**Screening of crystals that contain zinc for a specified band gap**

The task is to find which of 9 crystals that contain zinc has a band gap of 5.87 eV, to within 0.05 eV. The band gap is calculated for one candidate at a time with mBJ in VASP 6.6.1. The geometries used here are those obtained from an earlier relaxation with PBEsol.

For guidance, the mean atomic mass of each candidate, already known, is tabulated below.

| candidate | structure | mean atomic mass (u) |
|---|---|---|
| ZnGeN2 | R-3m | 42 |
| MnZnSe2 | Cm | 70 |
| MgZnHgS3 | P3m1 | 64 |
| Mg2ZnCdS4 | P4mm | 44 |
| Zn5TeSe3S | Imm2 | 72 |
| Zn2BeHgTe4 | Pm | 106 |
| Zn5CdSe3S3 | Cm | 64 |
| ZnCdC2O6 | R-3 | 30 |
| ZnCdSiO4 | Imma | 39 |

In crystals that contain zinc, earlier calculations show the band gap tending to be smaller when the mean atomic mass is higher. Candidates are chosen with this in mind. First candidate: ZnCdSiO4, giving a band gap of 3.16 eV. The value falls short of the target. We therefore moved to ZnCdC2O6, whose mean atomic mass is lower at 30 u, and obtained 5.84 eV. The result lies within tolerance of the target of 5.87 eV, so the search closes with this crystal.